To find a mean nearest-neighbour distance of 2.4688 Å within 0.0300 Å among 15 crystals of space group P2_1/m that contain germanium, we calculated the candidates one at a time with PET-OMat-S in UPET 0.3.1.

Here is the mean atomic mass of every candidate, known beforehand:

```
candidate   mean atomic mass (u)
Si2GeP4                       36
Ru2SiGe                       76
SiGeSnN4                      39
NiMoSiGe                      64
Pd4SiGe3                      84
Ni2SiGe                       55
CsGeI3                       117
PtIrSiGe                     122
Co2SiGe                       55
CoNiSiGe                      55
NiPtGe2                      100
HfTaSiGe                     115
GeSn2Te2Se                   107
RbGeI3                       108
NiIrGe2                       99
```

For crystals of space group P2_1/m that contain germanium, earlier results point to a rule: a higher mean atomic mass usually means a larger mean nearest-neighbour distance. That guides the choice of candidates.

The first candidate is Si2GeP4, with a mean nearest-neighbour distance of 2.2703 Å. Too low. We move to a higher mean atomic mass and try Ni2SiGe (55 u), which gives 2.3171 Å. A straight line through the last two results puts the target at a mean atomic mass of about 117 u. Of the crystals left, CsGeI3 comes nearest (117 u) and gives 3.0096 Å. From the last two results, a straight line suggests a mean atomic mass of roughly 69 u. We try NiMoSiGe (64 u), the nearest remaining, and get 2.3559 Å. A linear estimate from the last two results points to a mean atomic mass of about 73 u. The closest remaining candidate is Ru2SiGe, at 76 u, and it gives 2.4611 Å. This is the crystal the search was after, found after five runs.